Which of 11 films with (001) faces reaches an ionisation energy of 4.50 eV, within 0.10 eV? To answer this, I computed the ionisation energy of one candidate at a time with TPSS in VASP. The structures used here had been relaxed with PBEsol in advance. Table 1 lists the band gap of each candidate, taken from earlier calculations.

| candidate | crystal structure | film | band gap (eV) |
|---|---|---|---|
| TaInO4(001) | P2/c | 10.3 Å | 2.963 |
| HfTiO4(001) | – | 7 Å, O at the surface | 3.190 |
| TiO2(001) | Pnma | 4.5 Å | 2.347 |
| PbS(001) | rock salt | 11.8 Å | 1.280 |
| BaSe(001) | rock salt | 6.6 Å | 2.143 |
| Ti2SeO3(001) | – | 9 Å, Se at the surface | 1.739 |
| PbTe(001) | rock salt | 16.1 Å | 0.886 |
| BaSnPbO4(001) | – | 13 Å, Pb at the surface | 2.433 |
| Si(001) | C2/m | 20.4 Å, H-capped | 0.678 |
| HfO2(001) | P2_1/c | 5.2 Å | 4.602 |
| BiS2(001) | C2/m | 13.2 Å | 1.246 |

Earlier results for films with (001) faces show that those with a larger band gap mostly have a higher ionisation energy. I used this trend to guide the choice of candidates.

The search opened with BiS2(001), which yielded 4.91 eV. That is too high. Moving to a smaller band gap, I calculated PbTe(001), whose band gap is 0.886 eV, and found 4.51 eV. The crystal thus meets the criterion, and the search was complete after two runs.